Which of the films that contain barium has the wanted ionisation energy

Which of the 13 films that contain barium has an ionisation energy of 6.632 eV, within 0.100 eV? We calculate the ionisation energy of one candidate after another with PBE in VASP 6.6.1.

Each candidate has already had its band gap calculated, and these earlier results are summarised below.

| candidate | crystal structure | film | band gap (eV) |
|---|---|---|---|
| BaCO3(11-20) | R3m | 5.4 Å | 3.946 |
| BaCaCl4(110) | – | 10 Å, Ca at the surface | 4.382 |
| BaSrO2(110) | P4/mmm | 5.4 Å | 1.620 |
| BaS2(010) | C2/c | 9.6 Å | 1.738 |
| BaAl2P2(11-20) | P6_3/mmc | 7.9 Å | 0.532 |
| BaCuP(11-20) | P6_3/mmc | 4.2 Å | 0.854 |
| BaSn2PbO6(100) | I-42m | 8.8 Å | 1.028 |
| BaCd2BiSb(11-20) | P3m1 | 4.9 Å | 1.092 |
| Ba6SiGeI4(010) | Fdd2 | 7.1 Å | 0.483 |
| Ba3ZnP2S(110) | P4/mmm | 9.9 Å | 0.485 |
| BaI2(001) | Pnma | 16.3 Å | 3.650 |
| Ba3BiN(10-10) | P6_3/mmc | 20.2 Å | 0.459 |
| BaCdSbF(100) | P4/nmm | 9.3 Å | 0.794 |

Since earlier results for films that contain barium show that a larger band gap mostly comes with a higher ionisation energy, we choose the next candidate with this in mind. The search starts with BaCO3(11-20), for which the result is 5.254 eV. The result is too low, so we pick BaCaCl4(110), which has a larger band gap of 4.382 eV. Its calculation gives 6.564 eV. We have therefore found the crystal in question and can stop here.